Which of 8 crystals of space group P-4m2 that contain oxygen has a band gap of 1.55 eV, within 0.10 eV? We calculate the band gap for one candidate at a time, using optB88-vdW in SIESTA 5.4.2. For each candidate, the volume per atom is already known from earlier calculations. The table shows these values.

| candidate | volume per atom (Å³) |
|---|---|
| HfSnO4 | 11.736 |
| ZrHf3O8 | 11.329 |
| YNbO4 | 11.684 |
| NbInO4 | 11.649 |
| HfTiO4 | 10.628 |
| ZrHfO4 | 11.394 |
| NbAlO4 | 10.086 |
| NbGaO4 | 10.599 |

For crystals of space group P-4m2 that contain oxygen, earlier results show that the volume per atom and the band gap mostly move in opposite ways. So a larger volume per atom points to a smaller band gap. I chose candidates with this in mind.

The search begins with HfTiO4. Its band gap is 2.34 eV. That value is too high. We move to a larger volume per atom and take ZrHf3O8, whose volume per atom is 11.329 Å³. The result is 4.22 eV. For ZrHf3O8, the result went the wrong way. The rule of thumb does not hold here. The volume per atom alone does not decide the result. The search goes on. Since the result is too high, we look for a larger volume per atom. HfSnO4 has 11.736 Å³. Its result is 1.45 eV. That matches the target of 1.55 eV within the tolerance. The search ends with this crystal.